Suppose we need the strain normal to the plane of BaSrTi2O6 (Amm2) to be −1.16 %, within 0.10 %. Calculations with SevenNet-l3i5+D3(BJ) in SevenNet 0.13.0 tell us which biaxial strain in the (001) plane achieves this. Calculations are available only at the following settings: -2.4, -1.2, +1.2 and +2.4 %.

The first run, at +1.2 %, gives −0.64 %.

With the result too high, we can rely on a simple physical fact: a crystal that is stretched in a plane usually gets thinner across it. The setting that this suggests next is +2.4 %, and it gives −1.23 %. This is close enough to −1.16 % to end the search, which took two runs in total.